The search covers 11 films that contain gallium and looks for an ionisation energy of 5.711 eV ± 0.070 eV. Each candidate gets its own PBE calculation in GPAW.

Earlier calculations supply the mean nearest-neighbour distances listed here for all candidates.

| candidate | crystal structure | film | mean nearest-neighbour distance (Å) |
|---|---|---|---|
| Li5Ga5Te8S2(11-20) | – | 11 Å, S at the surface | 2.4807 |
| AlGaS3(001) | C2/m | 13.8 Å | 2.2981 |
| GaCuTeSe(010) | Cc | 4.2 Å | 2.4254 |
| GaAlSb2(11-20) | R3m | 8.8 Å | 2.6773 |
| AlGaSbAs(11-20) | P3m1 | 8.5 Å | 2.5191 |
| Al4GaAs5(100) | Imm2 | 4.1 Å | 2.4194 |
| BaGa2As2(010) | P2_1/c | 10.1 Å | 2.6195 |
| LiGaSe2(11-20) | – | 8 Å, Se at the surface | 2.3877 |
| CaGa2GeTe(11-20) | P6_3mc | 8.5 Å | 2.6888 |
| VGaC2(10-10) | P6_3mc | 5.7 Å | 1.8989 |
| Al3Ga3Bi2SbAs3(010) | Cm | 12.8 Å | 2.5512 |

In films that contain gallium, a larger mean nearest-neighbour distance usually comes with a lower ionisation energy, according to earlier results. The search relies on this.

1. We start with AlGaS3(001). Its ionisation energy comes out as 6.491 eV.
2. The result exceeds the target. We move to a larger mean nearest-neighbour distance and pick AlGaSbAs(11-20) (2.5191 Å), which gives 5.074 eV.
3. The linear estimate from the last two results is a mean nearest-neighbour distance of about 2.4198 Å. The nearest remaining candidate is Al4GaAs5(100), at 2.4194 Å, which gives 5.554 eV.
4. A linear estimate points to a mean nearest-neighbour distance of roughly 2.3868 Å. The closest remaining candidate is LiGaSe2(11-20), with 2.3877 Å. It yields 5.753 eV.

With 5.753 eV, LiGaSe2(11-20) lies close enough to 5.711 eV. The search ends after four runs.